### Selecting among crystals with the rock-salt structure that contain nitrogen a crystal with a chosen maximum zone-centre phonon frequency without LO shift

Our question is which of 9 crystals with the rock-salt structure that contain nitrogen has a maximum zone-centre phonon frequency without LO shift equal to 492.5 cm⁻¹, within a tolerance of 8.0 cm⁻¹. We answer it by calculating one candidate at a time, with r2SCAN in the unnamed plane-wave code.

Before we begin, it is helpful to see the bulk modulus of each candidate. The values in the table come from earlier calculations.

```
candidate  bulk modulus (GPa)
TiN                     297.0
ScN                     213.3
NbN                     324.5
VN                      338.4
ZrN                     264.0
ThN                     186.3
InN                     186.4
HfN                     283.6
GaN                     243.9
```

Among crystals with the rock-salt structure that contain nitrogen, a higher bulk modulus has mostly gone together with a higher maximum zone-centre phonon frequency without LO shift in earlier results. This helps us decide which candidate to try next. We begin with ThN. Its maximum zone-centre phonon frequency without LO shift comes out as 356.9 cm⁻¹. The result lies below the target. We therefore turn to ZrN, which has a higher bulk modulus of 264.0 GPa, and obtain 487.1 cm⁻¹. This crystal meets the target within the tolerance, which concludes the search.